The goal is to find the share of In replaced by Al at which the lattice parameter a for In2O3 (Pbcn) comes to 7.333 Å, within 0.040 Å. I ran PBEsol calculations in VASP at several settings. We can only run at 0, 12.5, 62.5, 75 and 100 %, which means the closest match among those is the best we can report.

I started at 12.5 % and got 7.902 Å. That's too high, and from one run there's no telling which way to go, so the second run is at 75 %. It gives 7.267 Å.

With the target bracketed by 12.5 % and 75 %, the next setting is 62.5 %, between them. That gives 7.359 Å. That's within the tolerance, so the search is done. Interpolated between the runs, the setting for exactly 7.333 Å is about 66.0 %.